## Selection from crystals that contain selenium by formation energy

Calculations with PBEsol in Quantum ESPRESSO are performed on one candidate at a time to find which of 10 crystals that contain selenium has a formation energy of -0.56 eV/atom, within 0.03 eV/atom.

For all candidates the mean atomic mass is available beforehand, as given below.

| candidate | structure | mean atomic mass (u) |
|---|---|---|
| Zn3HgTe2SeS | P3m1 | 95.4 |
| Zn4PbSe5 | R3m | 86.4 |
| Hg3Pb3Te4Se2 | P3m1 | 157.6 |
| Mg4Te2SeS | Aem2 | 57.9 |
| Cd7Se2S5 | R3m | 78.9 |
| RbNaSe | half-Heusler | 62.5 |
| ZrHf2GeSe8 | R3m | 96.1 |
| Zn2Hg6Te6SeS | R3m | 138.2 |
| Cd4PbSe2S3 | I4mm | 91.1 |
| GaAuTeSe | R3m | 118.3 |

Earlier results for crystals that contain selenium show that those with a higher mean atomic mass mostly have a higher formation energy. This trend was used to guide the choice of candidates.

A value of -0.17 eV/atom is found for the first candidate, GaAuTeSe. The value is too high, and Cd7Se2S5, having a lower mean atomic mass of 78.9 u, is therefore examined. It gives -0.60 eV/atom. Linear estimation based on the previous two results points to a mean atomic mass of about 82.6 u. Accordingly, Zn4PbSe5, with 86.4 u, is calculated next, giving -0.55 eV/atom. This crystal is therefore the one that was sought, and the search was concluded after three runs.